## Dependence of the lattice parameter a of CrReO6 (P4/mmm) on pressure

The target is a lattice parameter a of 3.6510 Å ± 0.0020 Å for CrReO6 (P4/mmm). The pressure is varied, and each setting is evaluated with r2SCAN in the unnamed code. Runs can be carried out at 0, 2.5, 5 and 10 GPa and at no other settings.

The first setting tested was 0 GPa, giving 3.6762 Å. As the result is too high and pressure usually shortens the lattice parameters, the search was moved accordingly. With 5 GPa, 3.6522 Å was obtained. This lies within the tolerance, and the search was completed.